**Finding the biaxial strain in the (010) plane that gives SiGeN2O (P2_1) a chosen density**

We want the biaxial strain in the (010) plane at which SiGeN2O (P2_1) has a density of 3.78 g/cm³. A deviation of up to 0.01 g/cm³ is acceptable. The calculations use PBEsol in VASP 6.6.1. Runs are available only at -1.5, -0.75, 0, +0.75 and +1.5 %.

The starting point is 0 %. There the value is 3.73 g/cm³. At this point the value is too low. A known fact helps here: stretching a crystal usually lowers its density. It points the search toward -0.75 %. The value for -0.75 % is 3.78 g/cm³. That result is close enough to the target of 3.78 g/cm³. The search stops here.